**Target bulk modulus of Si3GeSnC3 (Pmm2) via control of share of Si replaced by Pb**

Objective: find the share of Si replaced by Pb at which the bulk modulus of Si3GeSnC3 (Pmm2) reaches 86.94 GPa within 3.00 GPa. Each run is a MACE-MPA-0 calculation in MACE. Runs are available only at the following settings: 0, 33.3, 66.7 and 100 %.

The first run is made at 100 % and gives 79.13 GPa. The initial run, at the outermost available setting, gave a value that is too low. One side of the range is left. 33.3 % is tried next and yields 102.25 GPa. Assuming a linear dependence between the last two runs gives 77 %. The closest setting available, 66.7 %, yields 87.02 GPa. This meets the target within the tolerance, which concludes the search.